The task: find, among 8 crystals of space group Imm2, a crystal whose band gap is 0.84 eV, within 0.07 eV. Each candidate gets its own HSE06@PBE calculation in GPAW 26.7.0. The structures come from an earlier relaxation with r2SCAN+D3(BJ). The table lists the mean atomic mass of each candidate, which we already know.

```
candidate  mean atomic mass (u)
GaB3N4                     19.8
AlB3As4                    44.9
ZnCdSn2O4                  59.9
AlB3P4                     22.9
As4TeSeS4                  63.4
AgNO2                      38.5
Na2Bi2SO3                  68.0
Ag2Bi2SO3                  89.2
```

For crystals of space group Imm2, earlier results link a higher mean atomic mass to a smaller band gap in most cases. We let this steer the search.

The first candidate is ZnCdSn2O4. It gives 1.30 eV. Too high. A higher mean atomic mass should help, so we try Na2Bi2SO3 (68.0 u) and get 2.18 eV. The value for Na2Bi2SO3 departs from the target, against expectation. We keep in mind that the mean atomic mass is only a guide, and go on. We need a lower value, so we choose Ag2Bi2SO3, with a higher mean atomic mass of 89.2 u. Its result is 0.83 eV. So this is the crystal we want. The search takes three runs in total.